The task is to find, among 8 films that contain oxygen, a crystal with an ionisation energy of 7.765 eV, to within 0.100 eV, calculating one candidate at a time with PBE in GPAW. Here is the band gap for each candidate, taken from earlier calculations:

| candidate | crystal structure | film | band gap (eV) |
|---|---|---|---|
| Cd2SnO4(010) | Pbam | 15.2 Å | 0.495 |
| NbVO5(100) | Pmn2_1 | 7.4 Å | 2.068 |
| NaAuO2(100) | C2/m | 8.9 Å | 0.905 |
| MgNb2O6(100) | P-42_1m | 9.5 Å | 3.102 |
| BaWO4(001) | I4_1/a | 12.9 Å | 4.466 |
| K2O(0001) | P-3 | 13.6 Å | 0.220 |
| SiGeN2O(010) | Cc | 8.5 Å | 2.253 |
| Mg3ZnO4(010) | C2/m | 4.5 Å | 0.658 |

So, going by earlier results for films that contain oxygen, a larger band gap mostly means a higher ionisation energy, and that is how the candidate is chosen.

1. First up is NbVO5(100), which gives 6.973 eV.
2. The value is too low. The next choice is therefore SiGeN2O(010), which has a larger band gap of 2.253 eV, and its result is 6.561 eV.
3. The result for SiGeN2O(010) moved away from the target, against the rule of thumb, so the band gap isn't the whole story. Still, the search goes on. We're below the target, so we pick MgNb2O6(100), whose band gap of 3.102 eV is larger. That gives 7.739 eV.

With that result, close to 7.765 eV, this crystal is the one the search was looking for.